Which of 9 crystals that contain nitrogen has a Debye temperature of 612 K, within 10 K? To find out, the Debye temperature is calculated for one candidate at a time with PET-MAD-S 1.6 in UPET 0.3.1. Below, the candidates are listed together with their mean atomic mass, which is already known.

| candidate | mean atomic mass (u) |
|---|---|
| SiGe3Sn2N8 (C2) | 43 |
| Al3GaInN5 (R3m) | 34 |
| AlGa2AsN2 (P3m1) | 45 |
| Zr4C3N (Pm-3m) | 52 |
| Zr2RuN (P6_3/mmc) | 74 |
| TiVCN (P4/mmm) | 31 |
| HfNbMo2N4 (P2/m) | 65 |
| Hf2WMoN4 (P-6m2) | 87 |
| V2SiS2N2 (P-6m2) | 32 |

Since earlier results for crystals that contain nitrogen show that a higher mean atomic mass mostly goes with a lower Debye temperature, the mean atomic mass of each candidate serves as a guide in choosing which one to try. Our first calculation is for TiVCN, and it returns a Debye temperature of 812 K. That result is too high, so a crystal with a higher mean atomic mass comes next: HfNbMo2N4, whose mean atomic mass is 65 u. It gives 634 K. From the last two points, a straight line reaches the target at a mean atomic mass of about 69 u. We therefore calculate Zr2RuN, whose mean atomic mass of 74 u is closest, and obtain 436 K. The results gathered so far, read alongside the rule that steered the search, point to a mean atomic mass somewhere between 65 u and 74 u for the crystal we are looking for. None of the remaining candidates lies in that range, so the search stops here. Of all the crystals computed, HfNbMo2N4 came nearest, at 634 K.